The search looks among 13 crystals that contain magnesium for one with a cohesive energy of 3.6 eV/atom, within 0.1 eV/atom. Candidates are calculated one by one with AFQMC in the unnamed code with VASP 6.6.1. All calculations use crystal structures relaxed previously with r2SCAN.

The candidates and their known mean atomic masses are:

| candidate | structure | mean atomic mass (u) |
|---|---|---|
| MgSe | zinc blende | 51.64 |
| SrMg2O3 | Immm | 30.70 |
| MgSe | wurtzite | 51.64 |
| MgSb2O6 | C2/m | 40.42 |
| CaMgC4 | Cmmm | 18.74 |
| Mg2PN3 | Cmc2_1 | 20.27 |
| MgP2O6 | C2/m | 20.25 |
| MgS | NiAs type | 28.18 |
| Ca2MgO3 | P-3m1 | 25.41 |
| MgC2 | P4_2/mnm | 16.11 |
| MgTe | NiAs type | 75.95 |
| MgInAsSe | R3m | 73.25 |
| Mg2AsN3 | Cmc2_1 | 27.59 |

Earlier data on crystals that contain magnesium show that the cohesive energy is mostly lower where the mean atomic mass is higher. This holds for crystals that contain magnesium and directs the search. MgS comes first and gives a cohesive energy of 4.0 eV/atom. Too high, so the search moves to a higher mean atomic mass. MgSb2O6, with 40.42 u, gives 4.4 eV/atom. The result for MgSb2O6 moved away from the target, against the rule of thumb. So the mean atomic mass is not all that counts, and the search goes on. With the value too high, the next candidate is MgSe (zinc blende), with a higher mean atomic mass (51.64 u). It yields 3.6 eV/atom. This crystal meets the target of 3.6 eV/atom, so the search stops here.